### Selection among crystals that contain silicon by band gap

Among 12 crystals that contain silicon, we seek a crystal whose band gap equals 5.88 eV to within 0.10 eV. Candidates are calculated one after the other with PBE0@PBE, using GPAW. Structural relaxation preceded the calculations and was carried out with PBEsol. The table below gives the known mean atomic mass of every candidate.

| candidate | mean atomic mass (u) |
|---|---|
| ZnCdSiTe4 (I-4) | 102 |
| Os2Si3 (Pbcn) | 93 |
| ZrSi2N4 (Pm) | 29 |
| Si3GeSn2N8 (Pm) | 36 |
| SiGeO4 (C222_1) | 27 |
| Si2SnO6 (C222) | 30 |
| SiSn3O8 (P2) | 43 |
| ZrSi2N4 (Cc) | 29 |
| SnSiO4 (P321) | 35 |
| SiGe5N8 (F-43m) | 36 |
| HfSi2SnO8 (Cmmm) | 40 |
| SnSiO4 (P-42_1m) | 35 |

In earlier results for crystals that contain silicon, the mean atomic mass and the band gap mostly move in opposite directions, a higher mean atomic mass corresponding to a smaller band gap. This trend directs the search.

The first candidate is SnSiO4 (P321), whose band gap comes out as 4.80 eV.

Being below the target, the result points to a crystal with a lower mean atomic mass. For SiGeO4, with 27 u, the calculation gives 7.10 eV.

A straight line through the two latest results reaches the target at a mean atomic mass near 31 u. With 30 u, Si2SnO6 is the nearest remaining candidate and gives 5.92 eV.

This crystal is therefore the one sought, and the search ends.